Which of 11 crystals of 5 elements has a band gap of 1.90 eV, within 0.07 eV? Candidates are calculated one after another with PBE in CP2K. All structures had been relaxed with PBEsol before the values were calculated.

The mean atomic mass, already known for each candidate, is listed below.

| candidate | mean atomic mass (u) |
|---|---|
| YSc2AlGa4N8 (I-4m2) | 37.30 |
| Ca4Ti2SiGeO12 (I4/mmm) | 27.44 |
| Mg3CdHgSe4S (Pm) | 73.39 |
| Cs2GePbI2Br4 (I4/mmm) | 111.91 |
| VNi2Pt3SiGe2 (Pm) | 102.99 |
| Ba2Ti2Fe2As4O (I4/mmm) | 72.52 |
| ScInSiGeO7 (P1) | 33.86 |
| SrCaTiSnO6 (P4mm) | 39.03 |
| Mg2Cu2SiGeO8 (Imm2) | 28.89 |
| ZrHfTiVO8 (Pm) | 41.38 |
| Ba2Ca2CdPd3O8 (P4/mmm) | 57.15 |

Among crystals of 5 elements, a higher mean atomic mass has mostly been found together with a smaller band gap in earlier calculations, and the search is guided accordingly. For Ba2Ca2CdPd3O8, the first candidate, the band gap comes out as 0.00 eV. This is too low, so a crystal with a lower mean atomic mass is taken next: Ca4Ti2SiGeO12, with 27.44 u. It gives 1.86 eV. This crystal is therefore the one that was sought, and the search ends.